Here is the search for a density of 6.4 g/cm³, within 0.1 g/cm³, among 10 crystals of space group R3. Each candidate was calculated in turn with LDA in SIESTA. Here are the known values of the mean atomic mass for all the candidates.

| candidate | mean atomic mass (u) |
|---|---|
| YScAl2O6 | 28 |
| Al3GaO6 | 25 |
| Li7TaO6 | 23 |
| YGa2InO6 | 44 |
| ScAlGa2O6 | 31 |
| ScAlGaInO6 | 35 |
| ScAl2GaO6 | 26 |
| GaIn6P7 | 70 |
| PtIClO8 | 44 |
| InBSb2 | 92 |

To choose, I relied on what earlier results show for crystals of space group R3: where the mean atomic mass is higher, the density is mostly higher too.

1. Starting with Li7TaO6, I got a density of 4.3 g/cm³.
2. To bring the value up, I chose InBSb2, with a higher mean atomic mass of 92 u, and it gave 6.4 g/cm³.

That puts it within the tolerance, so I stopped the search with this crystal.